## Matching a set mean nearest-neighbour distance for AlGaIn2S6 (P-6m2) by varying the pressure

To find the pressure giving AlGaIn2S6 (P-6m2) a mean nearest-neighbour distance of 2.424 Å (tolerance 0.001 Å), a series of PET-MAD-S 1.6+D3(BJ) calculations was carried out in UPET. The settings open to calculation are limited to 0, 1, 2 and 3 GPa.

Starting at 3 GPa, the result is 2.407 Å. At this stage the result is too low. It is known that pressure usually brings the atoms closer together, so the search moved to 1 GPa, which gave 2.425 Å. The result is within the tolerance, and no further runs are needed. By interpolation, a value of exactly 2.424 Å corresponds to about 1.11 GPa.